Using MACE-MPA-0 in MACE 0.3.16, runs at several settings of share of In replaced by Al are made until the shear modulus of In4SbAs2P (Pmm2) lies within 0.70 GPa of 27.81 GPa. At settings other than 0, 25, 50, 75 and 100 %, no runs are possible.

Starting at 100 %, the result is 33.97 GPa. Result of the first run: too high, at an extreme setting. That leaves the settings on one side only. Next: 50 %, which gives 27.45 GPa. Since this lies within the tolerance of the target value, no further runs are needed.